Search for a target band gap among crystals that contain cadmium

This section looks for a band gap of 5.4 eV, to within 0.1 eV, among 14 crystals that contain cadmium. The band gap of each candidate is computed separately with r2SCAN in VASP 6.6.1. The crystal structures were relaxed beforehand with PBE.

The table below gives the known mean atomic mass of every candidate.

```
candidate	structure	mean atomic mass (u)
LiCd	Fd-3m	60
Hf4AlCdC2	P-6m2	110
MgCdTe2	P3m1	98
Mg2Cd3SeS4	R3m	59
CdCuAg	Cmcm	95
CaZn6CdS8	P-42m	50
CaCdAsCl	P-6m2	66
K3Cd2Cl7	I4/mmm	49
Zn2CdHgSe4	P-42m	95
Ti2MnCdO6	R-3	36
MnCdO3	I4/mcm	43
Cd2HgSeS2	P3m1	95
Ca2MgCdF8	Pmm2	31
Cd4Te3Se	P6_3mc	114
```

The choice is guided by earlier results for crystals that contain cadmium, in which a higher mean atomic mass mostly coincides with a smaller band gap.

The search begins with Hf4AlCdC2. Its band gap is 0.0 eV.

The result falls short of the target. The next candidate therefore has a lower mean atomic mass: Ca2MgCdF8 (31 u), which gives 5.5 eV.

This crystal meets the target of 5.4 eV within the tolerance, and the search stops.